# Screening crystals of space group P2_1/c for a target formation energy

Task: among 10 crystals of space group P2_1/c, find one with a formation energy of -3.2158 eV/atom ± 0.1000 eV/atom. Each candidate is calculated separately with SevenNet-l3i5 in SevenNet. The candidates and their volumes per atom, as obtained in earlier calculations:

```
candidate  volume per atom (Å³)
CoAgP4                     15.7
LaTaO4                     14.5
CoAgAs4                    18.3
Ba2As2O5                   18.7
TiIrO4                     10.9
CoAgSb4                    23.2
CoAgBi4                    25.8
MgSiO3                     10.8
GeTe2O6                    15.6
HfTiO4                     11.7
```

Earlier results for crystals of space group P2_1/c show that those with a larger volume per atom mostly have a higher formation energy. This guides the choice of candidates.

The first candidate is CoAgSb4, with a formation energy of -0.0645 eV/atom.

The result is above the target. We move to a smaller volume per atom and take HfTiO4 (11.7 Å³), which gives -3.2606 eV/atom.

After two runs, HfTiO4 gives -3.2606 eV/atom, which meets the target.